Among 13 crystals that contain sulfur, we look for one whose minimum direct gap comes to 3.45 eV, with a tolerance of 0.10 eV. We compute the minimum direct gap candidate by candidate, using B3PW91 in PySCF. The crystal structures come from an earlier relaxation with PBEsol. We already know the mean atomic mass of all candidates, as the following table shows.

```json
[
  {"candidate": "Ge2TeS", "structure": "Cm", "mean atomic mass (u)": 76},
  {"candidate": "Cd3HgSeS3", "structure": "Pm", "mean atomic mass (u)": 89},
  {"candidate": "Cd4Te2SeS", "structure": "Pm", "mean atomic mass (u)": 102},
  {"candidate": "HgS", "structure": "zinc blende", "mean atomic mass (u)": 116},
  {"candidate": "Rb2S", "structure": "P6_3/mmc", "mean atomic mass (u)": 68},
  {"candidate": "Rb2S", "structure": "antifluorite", "mean atomic mass (u)": 68},
  {"candidate": "CdHgS2", "structure": "P3m1", "mean atomic mass (u)": 94},
  {"candidate": "K2BaS2", "structure": "P-3m1", "mean atomic mass (u)": 56},
  {"candidate": "HfTiS4", "structure": "I-4", "mean atomic mass (u)": 59},
  {"candidate": "CdHgS2", "structure": "P6_3mc", "mean atomic mass (u)": 94},
  {"candidate": "Cd2TeS", "structure": "P3m1", "mean atomic mass (u)": 96},
  {"candidate": "Pb4Te3S", "structure": "Pm", "mean atomic mass (u)": 155},
  {"candidate": "ZnS", "structure": "zinc blende", "mean atomic mass (u)": 49}
]
```

The choice follows a trend from earlier results. In crystals that contain sulfur, the minimum direct gap is mostly smaller when the mean atomic mass is higher.

The first candidate is Ge2TeS, and its minimum direct gap is 1.32 eV.

To raise the result, we look for a crystal with a lower mean atomic mass. ZnS, at 49 u, gives 3.58 eV.

We fit a straight line to the last two results and obtain a mean atomic mass of about 51 u for the target. The closest remaining candidate, K2BaS2 with 56 u, gives 4.35 eV.

With K2BaS2, the result moves the wrong way, contrary to the rule of thumb. This shows that more than the mean atomic mass matters, so we keep searching. With the result above the target, we turn to a higher mean atomic mass. The candidate Rb2S (P6_3/mmc) has a mean atomic mass of 68 u and gives 3.52 eV.

This matches 3.45 eV within the tolerance, so the search ends here after four runs.